This search looks for the thickness of a hydrogen-capped film with (111) faces at which the minimum direct gap of Ge (diamond) equals 0.57 eV, with a tolerance of 0.02 eV. The calculations are done with PBE in the unnamed plane-wave code. No setting other than 6.7, 10, 13.3 and 16.6 Å is available for a run.

Run one is made at 13.3 Å and gives 0.24 eV. The result lies below the target. To learn which way to move, a second run is made at 16.6 Å. It gives 0.17 eV. The last step went the wrong way. The next run is therefore at 10 Å, on the other side, and gives 0.33 eV. The last step went the right way but not far enough. The next run, at 6.7 Å, gives 0.56 eV. The search ends here, after four runs. The result is within the tolerance.